The density of states near the Fermi level of crystals of space group P-6m2 that contain bromine and the search for a match

Which of 8 crystals of space group P-6m2 that contain bromine comes to a density of states near the Fermi level of 0.299 states/eV per atom, within 0.020 states/eV per atom, is found by calculating the candidates one after another with PBE in Quantum ESPRESSO. The table below gives the volume per atom for each candidate, taken from earlier calculations.

```
candidate	volume per atom (Å³)
Rb4CuPBr3	42.211
Ti2BrN	13.784
YBe2BrN2	12.528
Ti2PBr	17.116
Rb4CuAsBr3	43.714
ScV2BrN2	13.150
Rb4CuSbBr3	47.514
Rb4CuBiBr3	48.804
```

For crystals of space group P-6m2 that contain bromine, earlier results suggest a useful rule: where the volume per atom is larger, the density of states near the Fermi level is mostly lower. This helps decide which candidate to try.

The calculation for ScV2BrN2, the first candidate, gives 0.755 states/eV per atom.

The last result lies above the target, which calls for a larger volume per atom. The candidate Rb4CuSbBr3, at 47.514 Å³, yields 0.292 states/eV per atom.

This is close enough to the target of 0.299 states/eV per atom, so this crystal is the one the search was looking for, found after two runs.